Worked example: a target electron affinity among films with (100) faces

Among 9 films with (100) faces, we seek an electron affinity of 3.525 eV, within 0.100 eV. Each trial is one PBE0@PBE calculation in GPAW. A separate method, PBEsol, was used to relax the structures first. Start from band gap, known for each candidate from earlier calculations.

| candidate | crystal structure | film | band gap (eV) |
|---|---|---|---|
| BaHfTe3(100) | Pnma | 8.0 Å | 2.4 |
| SiGeN2O(100) | P2_1 | 19.2 Å | 5.2 |
| Ga2O3(100) | C2/m | 17.9 Å | 4.7 |
| Cs3I2Br(100) | Cmmm | 15.7 Å | 5.0 |
| Y2Si3N4O3(100) | P-42_1m | 11.4 Å | 3.6 |
| Al2InAsP2(100) | Imm2 | 8.0 Å | 2.7 |
| GaAlN2(100) | P-4m2 | 14.1 Å | 4.1 |
| ZnCd2SeS2(100) | I-4m2 | 4.1 Å | 3.6 |
| YPO4(100) | – | 10 Å, O at the surface | 7.6 |

Earlier results for films with (100) faces show that a larger band gap mostly goes with a smaller electron affinity. This guides the choice. First, GaAlN2(100). Its electron affinity comes out as 2.876 eV. Too low, so the next pick has a smaller band gap: Y2Si3N4O3(100), 3.6 eV, giving 2.153 eV. The value for Y2Si3N4O3(100) is further off than before, against the rule of thumb. Band gap is not all that matters, and the search continues. To bring the value up, we choose a smaller band gap. BaHfTe3(100) has 2.4 eV and gives 3.810 eV. By a straight line through the last two points, the target needs a band gap near 2.6 eV. Al2InAsP2(100), with 2.7 eV, is closest among the rest and yields 3.536 eV. This is the one looked for. It agrees with 3.525 eV within the tolerance.